Finding the biaxial strain in the (100) plane that gives ZrHfCo4Si4 (C2/m) a target density of states near the Fermi level

The target is a density of states near the Fermi level of 0.51 states/eV per atom (within 0.01 states/eV per atom) for ZrHfCo4Si4 (C2/m). Calculations with PBE in FLEUR locate the required biaxial strain in the (100) plane. Within this study, simulations are restricted to -0.75, 0, +0.75 and +1.5 %.

Initially, at 0 %, the value is 0.54 states/eV per atom. This is too high, and one run does not indicate the direction, so a second run at +0.75 % follows. It gives 0.57 states/eV per atom. Next comes −0.75 %, the setting closest to the linear estimate of about −0.75 %. It gives 0.51 states/eV per atom. The result agrees with the target of 0.51 states/eV per atom within the tolerance, and the search is complete.